The aim of this series is to determine at which biaxial strain in the (001) plane the volume per atom of KLaSn2O6 (I-42m) reaches 13.25 Å³, within 0.02 Å³. Calculations with MACE-MPA-0 in MACE are used to answer this. Only the settings -2.25, -1.5, -0.75 and 0 % are open to calculation in the present work.

The initial run was made at 0 % and produced 13.64 Å³. The value obtained so far is too high. Since stretching a crystal usually gives it more volume, the next run was made at -0.75 %, which gives 13.51 Å³. A straight line through the last two runs reaches the target at about -2.25 %. The nearest available setting is -2.25 %, which gave 13.26 Å³. The tolerance is met, and the search is accordingly closed.

All of the runs discussed in this section are collected below in chronological order.

```json
[
  {"strain (%)": 0, "volume per atom (Å³)": 13.64},
  {"strain (%)": -0.75, "volume per atom (Å³)": 13.51},
  {"strain (%)": -2.25, "volume per atom (Å³)": 13.26}
]
```